### Screening crystals of space group I4/mmm for elastic constant C12

Among 10 crystals of space group I4/mmm, one with an elastic constant C12 of 31.71 GPa within 4.00 GPa is sought. Candidates are calculated one after another using SevenNet-l3i5+D3(BJ) in SevenNet. Earlier calculations give the volume per atom of each candidate, as listed in the following table.

| candidate | volume per atom (Å³) |
|---|---|
| Na5Cl4F | 21.9 |
| Sc4AlN5 | 10.7 |
| Na2La2Si3O10 | 10.6 |
| Li2MgSb2O7 | 11.5 |
| HgF | 18.8 |
| Cs2SnI4Br2 | 41.0 |
| HgBr | 30.7 |
| HgCl | 28.0 |
| Sc4InN5 | 11.5 |
| Cd3Br4F2 | 30.8 |

Earlier results for crystals of space group I4/mmm show that those with a larger volume per atom mostly have a lower elastic constant C12. This trend guides the choice of candidates.

For the first candidate, Sc4AlN5, the calculation gives 118.51 GPa. The value lies above the target. The search therefore moves to Cd3Br4F2, with a larger volume per atom of 30.8 Å³, and obtains 22.75 GPa. A linear estimate from the last two results puts the target near a volume per atom of 28.9 Å³. The nearest remaining candidate is HgCl, at 28.0 Å³, which yields 14.46 GPa. Contrary to the guide, the result for HgCl lies further from the target. The volume per atom alone does not decide the outcome, so the search proceeds. Since the result is too low, Na5Cl4F is chosen next for its smaller volume per atom (21.9 Å³). Its calculation yields 24.31 GPa. A straight line through the last two results places the target at a volume per atom of about 17.3 Å³. Of the remaining candidates, HgF comes closest (18.8 Å³) and gives 31.12 GPa. The result matches the target of 31.71 GPa within the tolerance, so this is the crystal that was looked for.